**Finding the biaxial strain in its plane that gives MnGa2S4 (single layer) the wanted film height**

For MnGa2S4 (single layer), I look for the biaxial strain in its plane that brings the film height to 9.020 Å, with a tolerance of 0.009 Å. Each run is a PBE calculation in GPAW. For this question, I am limited to 0, +0.75, +1.5 and +2.25 %.

I begin at 0 %, which gives 9.200 Å. At the extreme setting I started from, the result was too high. With just one direction left open, +0.75 % is next, and it gives 9.139 Å. The linear estimate from the last two runs puts the target at about +2.21 %. The nearest setting I can use is +2.25 %, and there I get 9.017 Å. This is within the tolerance, so the search ends here.